# Crystals of space group R3m screened for a wanted volume per atom

Among 8 crystals of space group R3m, we looked for a volume per atom of 29.083 Å³, within 0.500 Å³. The volume per atom was computed with rev-vdW-DF2 in VASP for one candidate at a time.

The mean atomic mass of each candidate is known and given in the table.

| candidate | mean atomic mass (u) |
|---|---|
| ZrTeSe | 99.27 |
| Sb2TeSe2 | 105.81 |
| GaInO2 | 54.14 |
| ScGe3BiTe6 | 112.49 |
| FeAuSO | 75.22 |
| GaBSbP | 58.32 |
| NaBiHN | 61.75 |
| PtSeS | 102.04 |

The choice of candidates followed a trend from earlier results for crystals of space group R3m. In these, the mean atomic mass and the volume per atom mostly rise together.

ZrTeSe was calculated first. It gives 28.163 Å³.

The result falls short of the target. PtSeS, with its higher mean atomic mass of 102.04 u, gives 20.303 Å³.

The result for PtSeS runs against the expected trend. So the mean atomic mass does not fully determine the outcome. To raise the result, we chose ScGe3BiTe6, whose mean atomic mass is higher (112.49 u). This gives 29.600 Å³.

A linear estimate places the target near a mean atomic mass of 111.91 u. The closest remaining candidate is Sb2TeSe2, with 105.81 u, which gives 28.875 Å³.

This is the crystal that was sought.